**Crystals of space group Pmm2: identification of a crystal with a specified maximum zone-centre phonon frequency without LO shift**

Which of 11 crystals of space group Pmm2 has a maximum zone-centre phonon frequency without LO shift of 422 cm⁻¹, within 10 cm⁻¹? The maximum zone-centre phonon frequency without LO shift is calculated with PET-OMat-S in UPET 0.3.1, one candidate at a time.

The candidates are listed with their known mean atomic masses:

| candidate | mean atomic mass (u) |
|---|---|
| Ti2NbNiSi8 | 39.3 |
| Mg2Cd2Te3S | 86.0 |
| BaTiH2Se2 | 57.5 |
| MgMnTeSe | 71.5 |
| Cu3Ag3SnBi | 105.2 |
| MnFe3 | 55.6 |
| In3Cu2Au2Sn | 123.0 |
| CaMgAsI | 66.6 |
| Cu4AuPd3 | 96.3 |
| Ti2VMoSi4 | 44.4 |
| Zr4SiGe3 | 76.4 |

Earlier results for crystals of space group Pmm2 show that those with a higher mean atomic mass mostly have a lower maximum zone-centre phonon frequency without LO shift. This trend, which holds for crystals of space group Pmm2, was used to guide the choice.

Starting with Ti2NbNiSi8, a maximum zone-centre phonon frequency without LO shift of 440 cm⁻¹ is obtained. Above target, hence a candidate with a higher mean atomic mass: Ti2VMoSi4 (mean atomic mass 44.4 u) gives 422 cm⁻¹. This crystal is the one sought, and the search ends here.